I searched for the biaxial strain in the (0001) plane at which the band gap of Mg2TiGeO6 (R3) is 3.619 eV, give or take 0.020 eV, using r2SCAN+rVV10 in VASP. These calculations start from structures that had already been relaxed with PBEsol. Runs are possible at 0, +1.2, +2.4 and +3.6 % and at no setting in between.

First I tried +2.4 % and got 3.431 eV. Too low, but with only one run I couldn't tell which way to move. A second run at +1.2 % gave 3.630 eV. Since that falls inside the tolerance, no further runs were needed. In total it took two runs.